## Adjusting strain along [001] under uniaxial stress to reach a target mean nearest-neighbour distance for Si7C (P-43m)

At which strain along [001] under uniaxial stress does the mean nearest-neighbour distance of Si7C (P-43m) come to 2.1498 Å within 0.0006 Å? This was determined from a series of PBE calculations performed with VASP 6.6.1. Runs are available at 0, +1, +2 and +3 % and at no other settings.

At 0 %, the calculated value is 2.1384 Å. Because stretching a crystal usually moves its atoms apart, a result that is too low points towards +1 %. The calculation at that setting gives 2.1420 Å. From the last two runs, a linear estimate puts the target at approximately +3.2 %. At +3 %, the closest available setting, the value is 2.1496 Å. This lies within the tolerance, and the search ends here.